Determination of the share of Ca replaced by Zn that gives CaO (rock salt) the required mean nearest-neighbour distance

This section describes a search for the share of Ca replaced by Zn that brings the mean nearest-neighbour distance of CaO (rock salt) to 2.39 Å, within 0.01 Å. All runs use PBEsol in VASP 6.6.1. Calculations are available only at the following settings: 0, 25, 50, 75 and 100 %.

The first run, at 25 %, gives 2.33 Å. As the value is too low and its dependence on the setting is not yet known, the next run is made at 0 %, with the result 2.39 Å. This value agrees with the target of 2.39 Å within the tolerance, so no further run is required.